Screening crystals of space group Pmmm for a target density of states near the Fermi level

Among 9 crystals of space group Pmmm, the workflow seeks one with a density of states near the Fermi level within 0.02 states/eV per atom of 0.10 states/eV per atom, calculating the density of states near the Fermi level with LDA in Quantum ESPRESSO for one candidate at a time. Geometries were relaxed with r2SCAN in a preceding step.

The mean atomic mass of each candidate is already known:

```
candidate    mean atomic mass (u)
Ti3TaSi2Ge2                 65.75
HfTi3C2N2                   46.77
NbCoAgRh                    90.65
Hf2NbVC4                    68.61
BaSrNbPbO6                  62.10
Mg2Cd2TeS3                  62.15
TaCoIrRu                   133.29
BaSrTiNbO6                  46.17
HfTi3Si2Ge2                 65.44
```

For crystals of space group Pmmm, the density of states near the Fermi level is mostly higher where the mean atomic mass is higher, according to earlier results. The next candidate is chosen on this basis.

TaCoIrRu comes first and gives 0.87 states/eV per atom.

Next, with a lower mean atomic mass: Mg2Cd2TeS3 (62.15 u), giving 0.10 states/eV per atom.

This is the crystal being looked for. The search ends after two runs.